**Matching of a target minimum direct gap within a set of crystals of two elements**

Which of 12 crystals of two elements has a minimum direct gap of 3.44 eV, to within 0.10 eV, is determined by calculating one candidate after another with B3LYP in PySCF. Structural relaxation was carried out with PBE before the calculations reported here.

The mean atomic mass of each candidate is already known and is listed in the following table.

| candidate | mean atomic mass (u) |
|---|---|
| BP (zinc blende) | 20.89 |
| SiGe (wurtzite) | 50.36 |
| Li3Sb (Fm-3m) | 35.65 |
| BAs (wurtzite) | 42.87 |
| GaP (wurtzite) | 50.35 |
| Si3Ge5 (Cm) | 55.93 |
| Si3Ge (P-4m2) | 39.22 |
| CdSe (wurtzite) | 95.69 |
| CuI (wurtzite) | 95.22 |
| CsAu (CsCl type) | 164.94 |
| SiGe (P2_1/m) | 50.36 |
| GeO2 (Fd-3m) | 34.88 |

In earlier results for crystals of two elements, the mean atomic mass and the minimum direct gap mostly change in opposite directions. This relation, limited to crystals of two elements, served as a guide in the search. For CuI, the first candidate, the minimum direct gap is calculated to be 2.66 eV. A crystal with a lower mean atomic mass is required because the result lies below the target. Si3Ge5, with a mean atomic mass of 55.93 u, is calculated next and gives 1.21 eV. The result for Si3Ge5 departs from the target despite the rule of thumb. Since the mean atomic mass is evidently not all that matters, the search is continued with the remaining candidates. As the value falls short of the target, a candidate with a lower mean atomic mass is chosen, namely GeO2 (34.88 u), which yields 4.58 eV. A linear estimate from the two most recent results points to a mean atomic mass of about 42.00 u. The nearest remaining candidate is BAs, with 42.87 u, for which 3.50 eV is obtained. As this value lies within the tolerance of the target, the search among the crystals was concluded with this candidate.